Selecting among films that contain antimony by electron affinity

Among 10 films that contain antimony, one with an electron affinity of 3.84 eV, within 0.04 eV, is wanted. Calculations with HSE06 in VASP treat one candidate at a time. A separate relaxation with LDA supplied the crystal structures. The following table gives the band gap of the candidates. The values come from earlier calculations.

```
candidate	crystal structure	film	band gap (eV)
Sb4Te3S3(010)	C2/m	8.1 Å	1.32
Bi3SbTe5Se(010)	Cm	8.6 Å	0.78
Ga4SbAsP2(11-20)	–	8 Å, As at the surface	1.59
GaSb(110)	zinc blende	6.4 Å	0.29
Ga4BiSbP2(11-20)	–	8 Å, Bi at the surface	1.41
Ga3SbP2(11-20)	P3m1	6.0 Å	0.79
BiSb(11-20)	R3m	8.8 Å	0.32
In3SbAsP(100)	Imm2	6.5 Å	0.58
In3Sb2As(110)	–	14 Å, As at the surface	1.08
InSb(110)	zinc blende	13.7 Å	1.26
```

Among films that contain antimony, a larger band gap has in earlier results mostly gone together with a smaller electron affinity. The search draws on this tendency.

For Ga4BiSbP2(11-20), the first candidate, the calculation yields 3.51 eV. The next candidate, In3Sb2As(110), has a smaller band gap of 1.08 eV, since the last result was too low. It gives 3.86 eV. This lies within the tolerance. This crystal is the one that was sought.